For Si13Ge (Cm), the pressure is varied until the volume per atom reaches 20.29 Å³ within 0.02 Å³. Each run is an r2SCAN calculation in VASP 6.6.1. Results are available for 0, 0.5, 1 and 1.5 GPa, and nowhere in between.

The search opens with a run at 0.5 GPa, which gives 20.18 Å³. The value so far is too low. Since pressure lowers the volume per atom, the next run uses 0 GPa, which gives 20.28 Å³. That result is close enough to 20.29 Å³, and the search stops after two runs.